For Zr3Ti4NbSi8 (Pmm2), the biaxial strain in the (001) plane is to be found at which the volume per atom comes to 15.88 Å³ ± 0.02 Å³. Each setting is calculated with MACE-MPA-0 in MACE 0.3.16. We can perform runs at -1.6, -0.8, 0, +0.8 and +1.6 %, but at no other settings.

Starting at 0 %, the result is 16.11 Å³.
Because stretching a crystal usually gives it more volume, a result that is too high tells us which side to search next. The protocol takes -1.6 % and obtains 15.87 Å³.
With this the target of 15.88 Å³ is met within the tolerance, and the search is complete.
Between the runs, an interpolation places the exact value of 15.88 Å³ near -1.533 %.